Which of these 10 crystals that contain sodium has a band gap of 11.484 eV, within 0.300 eV? To answer that, the candidates were calculated one at a time with G0W0@PBE in VASP. The structures were not relaxed with the same method. That step had been done with PBEsol beforehand.

What we did know from the start is the mean atomic mass of each crystal:

```
candidate         mean atomic mass (u)
Na3SbSe4 (I-43m)                  63.3
Na2CuBr3 (P-3m1)                  58.2
Na3VO4 (I-42m)                    23.0
NaIO4 (I4_1/a)                    35.6
NaF (rock salt)                   21.0
NaHF2 (R-3m)                      15.5
NaIF2 (R-3m)                      47.0
Na4HgP2 (R-3m)                    50.6
Na3BrCl2 (P-3m1)                  36.6
KNaH2O2 (Pm)                      16.0
```

For crystals that contain sodium, earlier results suggest a trend: the mean atomic mass and the band gap tend to move in opposite directions, so those with a higher mean atomic mass mostly have a smaller band gap. This guides which one to pick.

The search begins with Na3SbSe4. Its band gap is 2.037 eV. This is less than the target, which points toward a lower mean atomic mass. NaHF2, with 15.5 u, gives 11.490 eV. That is close enough to 11.484 eV, so the search stops with this crystal.